### Locating a required density among crystals that contain gallium

Calculations with rev-vdW-DF2 in VASP are used to find which of 13 crystals that contain gallium has a density of 6.2 g/cm³ to within 0.1 g/cm³, treating one candidate at a time. The candidates are listed below together with their mean atomic mass, which is known in advance.

```
candidate     structure  mean atomic mass (u)
Ga2Ge3Te6           R3m                 102.1
Ga4N              P-43m                  58.6
GaSb3Te2Se3S         Cm                  95.9
GaInN2             P3m1                  53.1
AlGa2N3            Cmcm                  34.7
GaSbTe2Se           R3m                 105.1
VGaGe2              R3m                  66.5
GaB5P2N4           Amm2                  20.1
Ga3SbTe4Se2          Pm                  99.9
TiGaNi2         Heusler                  58.7
Ga2Ge2S5          P-3m1                  49.4
GaInGe2S5          P3m1                  54.5
Al2Ga3P2N3          R3m                  36.7
```

For crystals that contain gallium, the density is mostly higher where the mean atomic mass is higher, according to earlier results. This relation informs the selection.

Beginning with Ga2Ge2S5, the calculation yields a density of 4.2 g/cm³. To bring the result up, a candidate with a higher mean atomic mass is needed. The next calculation is for GaSb3Te2Se3S, with a mean atomic mass of 95.9 u, and gives 5.8 g/cm³. This is below the target, so a crystal with a higher mean atomic mass is taken next. The choice is GaSbTe2Se, whose mean atomic mass is 105.1 u, and it gives 6.2 g/cm³. The result matches the target of 6.2 g/cm³ within the tolerance, so this crystal is the one sought, found after three runs.